## Target band gap: candidates among crystals of three elements

Using VASP 6.6.1 with optB88-vdW, we calculate the band gap of 12 crystals of three elements one by one until one comes to 1.189 eV, within 0.100 eV. All crystals entered the calculations in structures previously relaxed with LDA. We start from the mean atomic mass of each candidate, already available and shown below.

| candidate | structure | mean atomic mass (u) |
|---|---|---|
| GeSn2N4 | P2_1/m | 52 |
| Ga2BP3 | Cc | 41 |
| Co7Si2Ge2 | P3m1 | 56 |
| AlGa2N3 | P3m1 | 35 |
| In4As3P | Pc | 89 |
| NiAuSn8 | C222 | 121 |
| NaBrF | I4/mmm | 41 |
| AgAu2Sn | P-6m2 | 155 |
| Sc2InN3 | P3m1 | 41 |
| CsBrF | I4/mmm | 77 |
| LiBrF | I4/mmm | 35 |
| GaAl3As4 | Cm | 56 |

Among crystals of three elements, a higher mean atomic mass has mostly gone with a smaller band gap in earlier results, and the search uses this as a guide.

Starting with AlGa2N3, we obtain 2.602 eV. Too high. The next choice is In4As3P, whose mean atomic mass of 89 u is higher, and its result is 0.000 eV. The value is short of the target, so we pick Ga2BP3, whose mean atomic mass is lower at 41 u. The calculation gives 1.129 eV. That meets the target of 1.189 eV within the tolerance. The search ends here, after three runs.